Worked example: the biaxial strain in the (001) plane at which ReMoTe2S2 (Imm2) reaches a given volume per atom

Worked exercise: using SevenNet-0 in SevenNet 0.13.0, determine the biaxial strain in the (001) plane for which the volume per atom of ReMoTe2S2 (Imm2) equals 23.073 Å³ to within 0.020 Å³. Runs are available at -1.6, -0.8, 0, +0.8 and +1.6 % only, so the answer must be sought among these settings.

At 0 % the calculation gives 22.964 Å³.

As the current value is too low and stretching a crystal usually gives it more volume, the search moves to +0.8 %. This gives 23.082 Å³. This lies within the tolerance, so we are finished after two runs.